Question: at which biaxial strain in the (110) plane does the density of Ba2CuTeO6 (I4/mmm) reach 6.779 g/cm³, within 0.010 g/cm³? We answer this with PBEsol calculations in GPAW. Runs can be done at 0, +1, +2 and +3 % and nowhere else. Any answer has to come from one of these settings.

At +1 %, the first calculation gives 6.941 g/cm³. The search stands at a value that is too high. It is known that stretching a crystal usually lowers its density. Following that, the next setting is +2 %. It gives 6.865 g/cm³. A straight line through the last two points hits the target near +3.1 %. Running at +3 %, the closest setting, gives 6.783 g/cm³. That is within the tolerance of the target. The search ends here.